The question was which of 9 films with (001) faces that contain phosphorus reaches a work function of 3.186 eV within 0.030 eV, and we answered it by calculating one candidate at a time with PBEsol in VASP. Earlier calculations provide the mean nearest-neighbour distance for the candidates, as summarised in the table.

| candidate | crystal structure | film | mean nearest-neighbour distance (Å) |
|---|---|---|---|
| GaAlP2(001) | Pmmn | 21.6 Å | 2.4911 |
| Pd3As4P2(001) | – | 9 Å, P at the surface | 2.3295 |
| NiP(001) | Pbca | 8.9 Å | 2.1925 |
| Pt2As3P(001) | – | 11 Å, P at the surface | 2.4524 |
| InP(001) | rock salt | 8.2 Å | 2.6916 |
| La2GdP3(001) | – | 8 Å, La at the surface | 2.8275 |
| Co2P(001) | Pnma | 13.1 Å | 2.1684 |
| TaP4(001) | C2/c | 5.5 Å | 2.2577 |
| SrPbP(001) | – | 9 Å, Pb at the surface | 2.6855 |

In earlier results for films with (001) faces that contain phosphorus, the work function was mostly smaller where the mean nearest-neighbour distance was larger. The search uses this as a guide. The first candidate is SrPbP(001), whose work function comes out as 4.230 eV. The value is above the target, and the next candidate therefore has a larger mean nearest-neighbour distance. For La2GdP3(001), with 2.8275 Å, the result is 3.199 eV. This lies within the tolerance around the target of 3.186 eV, so this crystal is the one sought, found after two runs.